**Value of biaxial strain in the (0001) plane giving a required minimum direct gap for Si3Ge (R3m)**

Runs with PBEsol in VASP 6.6.1 determine at which biaxial strain in the (0001) plane the minimum direct gap of Si3Ge (R3m) comes to 0.475 eV, within 0.040 eV. Runs are possible only at the following settings: -1.2, 0, +1.2 and +2.4 %.

A first run at +1.2 % yields 0.779 eV. This is too high, and one run does not show which way to go. A second run at +2.4 % gives 0.499 eV. This is within the tolerance. The search is complete after two runs.